We look for the pressure that brings the mean nearest-neighbour distance of ScRu (CsCl type) to 2.72 Å. A deviation of 0.01 Å is allowed. The method is MACE-MPA-0, in MACE. The choice of setting is limited to 0, 4, 8, 12 and 16 GPa.

The first run is at 0 GPa. It gives 2.79 Å.

The result is too high. Recall that pressure usually brings the atoms closer together. We therefore try 4 GPa and get 2.76 Å.

The last two runs give a straight line. It reaches the target at about 9.3 GPa. We run at 8 GPa, the nearest setting, and get 2.74 Å.

Draw a straight line through the last two results. It meets the target near 12.0 GPa. So the next run is at 12 GPa, which gives 2.72 Å.

The value lies within the tolerance, so we stop.